The task in this exercise is to find the pressure that brings the Young's modulus of MgAgSb (half-Heusler) to 64 GPa, to within 1 GPa, using PBEsol as implemented in VASP. Calculations are available only at the following settings: 0, 1.5, 3 and 6 GPa.

We begin at 0 GPa and obtain 61 GPa. Our first choice was an extreme setting, and it produced a value that is too low. Only one side of the range is left to search. Running 3 GPa gives 67 GPa.

The linear estimate from the last two runs is about 1.5 GPa. Taking the nearest setting, 1.5 GPa, we find 64 GPa. Here the result meets the target within the tolerance, and the search is complete after three runs.